## Which of the crystals of space group Cmc2_1 has the bulk modulus we are after?

The task is to find which of 8 crystals of space group Cmc2_1 has a bulk modulus of 60.35 GPa, within 7.00 GPa. We shall calculate the bulk modulus with PET-MAD-S 1.6 in UPET 0.3.1, taking one candidate after another. The table below lists the volume per atom of each candidate, taken from earlier calculations.

| candidate | volume per atom (Å³) |
|---|---|
| CsKSe3 | 34.95 |
| In2BN3 | 11.32 |
| BaSrSi2N4 | 14.53 |
| ZrWMoN3 | 10.82 |
| WAs2 | 17.20 |
| Li2S3 | 18.95 |
| GeSn3C2 | 19.47 |
| Al3SbAs2 | 25.00 |

A helpful pattern from earlier results on crystals of space group Cmc2_1 is that a larger volume per atom usually comes with a lower bulk modulus. We follow it when choosing.

We begin with In2BN3, which gives a bulk modulus of 203.12 GPa. Too high. Following the rule of thumb, we move to a larger volume per atom and try Al3SbAs2 (25.00 Å³), which gives 61.93 GPa. That falls within the tolerance, so the search among the crystals is complete.